A transverse speed of sound of 3.642 km/s, within 0.100 km/s, is the target for a search among 10 crystals that contain tin. The calculations use r2SCAN in GPAW, one candidate after another. The table lists the known mean atomic mass of every candidate.

```
candidate,mean atomic mass (u)
SnTe (CsCl type),123.2
GeSn (wurtzite),95.7
GeSn (Pmma),95.7
ZnBeGeSnP4 (I-4),48.7
Zn2GeSnAs4 (I-4),77.7
Na2HgSnSe3S (Cm),79.3
MgSnPbS3 (P3m1),74.4
LiInSn (half-Heusler),80.2
Si2SnC3 (P6_3mc),35.2
Cd2SnPbP4 (I-4),84.3
```

Earlier results for crystals that contain tin show that those with a higher mean atomic mass mostly have a lower transverse speed of sound. This guides the choice among the candidates. Starting with SnTe, the result is 1.121 km/s. This is too low, so the next candidate has a lower mean atomic mass: MgSnPbS3, at 74.4 u. It gives 2.483 km/s. Too low, so the search moves to a lower mean atomic mass. The choice is ZnBeGeSnP4, with 48.7 u, which gives 3.663 km/s. This crystal meets the target of 3.642 km/s within the tolerance and is the one that was looked for.